**FeSn2 (I4/mcm): setting the uniaxial stress by way of the strain along [001] under uniaxial stress**

Using PBEsol in VASP, we look for the strain along [001] under uniaxial stress that brings the uniaxial stress of FeSn2 (I4/mcm) to -3.937 GPa, within 0.400 GPa. Keep in mind, though, that runs are possible at -2, -1, +1 and +2 % and nowhere in between.

We start at +2 %, which gives 3.537 GPa. The value so far is too high, and since more stretching needs more tensile stress, the next setting to try is -1 %, which gives -1.969 GPa. From the last two runs, a straight line suggests about -2.1 %. So -2 % is next, being the nearest we have, and it comes out at -4.048 GPa. So we have hit the target of -3.937 GPa within the tolerance, and it took three runs in total.